# Determination of the biaxial strain in the (010) plane at which Ge2N2O (Cmc2_1) attains a target volume per atom

The question addressed was at which biaxial strain in the (010) plane the volume per atom of Ge2N2O (Cmc2_1) attains 13.45 Å³, within 0.03 Å³. It was answered by revPBE+D3(BJ) calculations performed with CP2K. For this search, computations are limited to the settings -3, -2, -1 and 0 %.

A first calculation was made at 0 %, yielding 13.69 Å³.

So far the result is too high. It is known that stretching a crystal usually gives it more volume. Accordingly, -1 % is chosen as the next setting, and 13.45 Å³ is obtained. The search was concluded at -1 %, where 13.45 Å³ meets the target of 13.45 Å³. Altogether, two runs were needed.